## Adjusting the biaxial strain in the (001) plane to bring Sc3InN (Pm-3m) to a target mean nearest-neighbour distance

Search for the biaxial strain in the (001) plane that brings the mean nearest-neighbour distance of Sc3InN (Pm-3m) to 2.399 Å, within 0.001 Å, using PBEsol calculations in VASP. We are restricted to -1, -0.5, 0, +0.5 and +1 %. Any other setting cannot be run.

Run 1, at 0 %, gives 2.393 Å. The result is too low, and stretching a crystal usually moves its atoms apart. Moved to +0.5 % accordingly, which gives 2.396 Å.

From a linear estimate the target lies at about +1.00 %. The run at +1 %, as near as is available, gives 2.399 Å. Result at +1 % is 2.399 Å, which is within tolerance. Stopping here, three runs in all.